Ionisation energy across films that contain cadmium: finding a crystal with a set value

Among 9 films that contain cadmium, we search for one with an ionisation energy of 7.49 eV within 0.08 eV, calculating each candidate separately with PBE in GPAW. Before these calculations, all structures were relaxed with a different method, PBEsol.

For each candidate, the band gap from earlier calculations is listed here.

| candidate | crystal structure | film | band gap (eV) |
|---|---|---|---|
| CdSO4(100) | Pmn2_1 | 13.0 Å | 2.9 |
| Cd2HgTe2Se(11-20) | P3m1 | 4.5 Å | 1.9 |
| CdHgSeS(11-20) | R3m | 6.4 Å | 1.2 |
| MgCdS2(110) | P4/mmm | 10.6 Å | 0.5 |
| ZnCdSnO4(010) | – | 10 Å, Zn at the surface | 1.0 |
| CdGeAsP(11-20) | R3m | 8.1 Å | 0.2 |
| CdZnS2(11-20) | – | 8 Å, S at the surface | 2.2 |
| Cd2SnO4(010) | Pbam | 9.9 Å | 0.7 |
| Zn5Cd3Hg2O10(11-20) | – | 8 Å, Hg at the surface | 1.1 |

Here we rely on earlier results for films that contain cadmium, in which a larger band gap mostly goes together with a higher ionisation energy. Starting with CdZnS2(11-20), the calculation gives an ionisation energy of 6.12 eV. As the value falls short of the target, the next candidate should have a larger band gap. This is CdSO4(100), at 2.9 eV, which gives 7.46 eV. This is the crystal we were looking for, so the search ends.